The aim was to find the biaxial strain in the (010) plane at which the volume per atom of NaO (Immm) reached 13.114 Å³, within 0.030 Å³. This was determined by calculations with PBE in Quantum ESPRESSO. No settings other than -3.6, -2.4, -1.2 and 0 % could be used for the runs.

Starting at 0 %, the calculation gave a value of 13.775 Å³. The current value was too high, and because stretching a crystal usually gives it more volume, the search turned to the side this implied. At -1.2 % the result was 13.546 Å³. From a linear estimate based on the last two runs, the target was expected at about -3.5 %. The next run, at -3.6 %, gave 13.095 Å³. The value was within the tolerance, so the search concluded after three runs.